This section searches for the share of Hf replaced by Zr that gives Hf3AlN (Cmcm) a formation energy of -1.0735 eV/atom, with a tolerance of 0.0020 eV/atom. All runs use PBEsol, as implemented in the unnamed code. The available settings are limited to 0, 33.3, 66.7, 83.3 and 100 %.

The search begins at 33.3 %, with a result of -1.0397 eV/atom. This exceeds the target. A second run at 0 % is needed to find the direction, and it gives -1.0222 eV/atom. A straight line through the last two runs reaches the target at about 98 %. The nearest available setting is 100 %, which gives -1.0721 eV/atom. This meets the target of -1.0735 eV/atom within the tolerance, and no further runs are needed.

Each run described above appears in the table below, in the order in which it was made.

\begin{tabular}{lr}
\hline
share replaced (\%) & formation energy (eV/atom) \\
\hline
33.3 & -1.0397 \\
0 & -1.0222 \\
100 & -1.0721 \\
\hline
\end{tabular}